Here the question is which of 12 films that contain zinc reaches a surface energy of 0.588 J/m², within 0.040 J/m². The candidates are calculated with PBE+D3 in SIESTA, one at a time. Each candidate's mean nearest-neighbour distance has been calculated before, and the values are summarised below.

```
candidate          crystal structure    film  mean nearest-neighbour distance (Å)
NaZnP(100)                    P4/nmm   8.0 Å                                 2.57
MgZnSe2(11-20)                   R3m   6.2 Å                                 2.48
ZnTe(11-20)                 wurtzite   8.7 Å                                 2.63
ZnHg2Te3(010)                   Imm2   6.9 Å                                 2.73
MgZnTe2(11-20)                  P3m1   8.8 Å                                 2.68
ZnSnO3(100)                     C2/m  19.0 Å                                 1.99
MgZn3CdSe5(11-20)                R3m   4.1 Å                                 2.46
ZnSe(110)                zinc blende  11.9 Å                                 2.45
ZnO(10-10)                  wurtzite   5.6 Å                                 1.91
ZnCdTeSe(11-20)                  R3m   6.4 Å                                 2.56
MgZnO2(010)                     Cmmm   7.9 Å                                 1.93
Mg2Zn3Te5(010)                   R3m   8.7 Å                                 2.69
```

Among films that contain zinc, earlier results show a general pattern: where the mean nearest-neighbour distance is larger, the surface energy is mostly lower. This helps guide the search.

First we calculate MgZn3CdSe5(11-20) and obtain 0.499 J/m².

Below the target: a smaller mean nearest-neighbour distance is needed, and ZnSe(110), at 2.45 Å, gives 0.591 J/m².

Since the result lies within the tolerance of the target, this is the crystal we were searching for.